For 11 crystals that contain magnesium, the task is to find one whose band gap equals 5.776 eV within 0.100 eV, by calculating the band gap of single candidates in VASP with HSE06. These calculations start from structures relaxed with a different method, PBEsol. The table below lists the candidates together with their mean atomic mass, which is available beforehand.

| candidate | structure | mean atomic mass (u) |
|---|---|---|
| MgZnNF | P-6m2 | 30.67 |
| MgSc2O4 | spinel | 25.46 |
| Mg4HfSnO8 | P2/m | 37.32 |
| MgSc4ZnO8 | F-43m | 28.39 |
| MgMnTe2 | P-4m2 | 83.61 |
| Mg4TiSiO8 | P3m1 | 21.51 |
| MgCd2Se3 | I-4m2 | 81.01 |
| MgAl2Se4 | spinel | 56.31 |
| Mg4SiSnO8 | F-43m | 26.57 |
| Mg2Pt3O8 | P6_3mc | 58.60 |
| Mg2Zn2TeSe3 | Pm | 67.99 |

The choice of candidates is guided by earlier results for crystals that contain magnesium, in which a higher mean atomic mass mostly goes with a smaller band gap. The search begins with MgSc4ZnO8, giving 5.442 eV. As the last result is too low, MgSc2O4, with a lower mean atomic mass (25.46 u), was calculated next and gave 5.736 eV. This crystal reproduces 5.776 eV within the tolerance and is therefore the one that was looked for.